This search covers 11 crystals that contain boron. It looks for a density of 5.845 g/cm³, within 0.300 g/cm³. Each run is a PBEsol calculation in the unnamed code for a single candidate. For each candidate, the mean atomic mass is already known. It is given below.

```
candidate      structure  mean atomic mass (u)
HfB                 Cmcm                    95
WMoB8               Pmmn                    37
BP           zinc blende                    21
Cu2B2Te3S             C2                    70
AlGa2BAs2N2           Pc                    44
LaWB4               Cmmm                    61
SrPt6B2           P6/mmm                   142
Ga3BP3N               Cm                    41
GaBAs2               R3m                    58
AlB5Sb6             P3m1                    68
LaVBN             P4/nmm                    54
```

For crystals that contain boron, earlier results link the mean atomic mass to the density. A higher mean atomic mass mostly means a higher density. Candidates are chosen accordingly.

1. The first calculation is for Cu2B2Te3S. The result is 6.150 g/cm³.
2. The value lies above the target. So the next candidate should have a lower mean atomic mass. AlB5Sb6 is chosen, at 68 u. Its result is 5.802 g/cm³.

This crystal matches the target of 5.845 g/cm³. The search is complete after two runs.